Among 12 crystals that contain cadmium, I wanted to find one with a bulk modulus of 90 GPa, allowing 3 GPa. Rather than calculating all of them, I computed the bulk modulus with MACE-MPA-0 in MACE for one candidate after another. The following table summarises the mean nearest-neighbour distance of each candidate, taken from calculations carried out earlier.

| candidate | structure | mean nearest-neighbour distance (Å) |
|---|---|---|
| Mg2Zn2CdO5 | Cm | 2.014 |
| MgCdCuO3 | P3m1 | 2.041 |
| ZnCd3Te2SeS | Pmm2 | 2.610 |
| CdCu2O3 | P3m1 | 2.023 |
| Cd4HgSe2S3 | R3m | 2.609 |
| Mg3Cd4O7 | R3m | 2.094 |
| Cd2HgO3 | R-3m | 2.181 |
| MgZn3Cd2O6 | P3m1 | 2.026 |
| MgCdCu2O4 | Pm | 1.995 |
| Nb2Cd3Sb4 | P-43m | 2.772 |
| AlCdCuHgSe4 | I-4 | 2.506 |
| Zn3CdHg2Se6 | Cm | 2.544 |

In earlier results for crystals that contain cadmium, the mean nearest-neighbour distance and the bulk modulus have mostly moved in opposite directions, a larger mean nearest-neighbour distance going with a lower bulk modulus. I follow this trend in picking the next candidate. The search starts with MgCdCuO3. Its bulk modulus is 100 GPa. As the value is too high, I went on to Cd2HgO3, whose mean nearest-neighbour distance of 2.181 Å is larger. The calculation gives 92 GPa. The search is over: this is the crystal that meets the target of 90 GPa.